# Which biaxial strain in the (0001) plane gives the wanted Fermi velocity for AlNi (R-3m)

Target: a Fermi velocity of 6.39 ×10⁵ m/s for AlNi (R-3m), within 0.01 ×10⁵ m/s. The setting to vary is the biaxial strain in the (0001) plane. All runs use PBE in the unnamed plane-wave code. Settings are fixed in advance. They are -0.8, 0, +0.8 and +1.6 %, and runs are possible at these only.

The opening run uses 0 %. It yields 6.22 ×10⁵ m/s.

The value is below the target. One run does not show which way to go. So a second run is made at -0.8 %, giving 6.12 ×10⁵ m/s.

A linear estimate from the last two runs points to about +1.36 %. The closest setting that can be used is +1.6 %. The result there is 6.40 ×10⁵ m/s.

This is within the tolerance. The search ends.